We search for the pressure that brings the electronic permittivity of Mg2SiGeN4 (I-4) to 4.709, allowing 0.005, using PBEsol in VASP. The setting can take the values 0, 2.5, 5 and 10 GPa, and runs at intermediate settings are not possible.

The first run, at 2.5 GPa, gives 4.734. The first value is too high, and one point gives no direction. The run at 10 GPa returns 4.663.

Drawing a straight line through the last two points gives about 5.1 GPa. The nearest setting we can use, 5 GPa, yields 4.707. That meets the target of 4.709 within the tolerance. The search ends after three runs.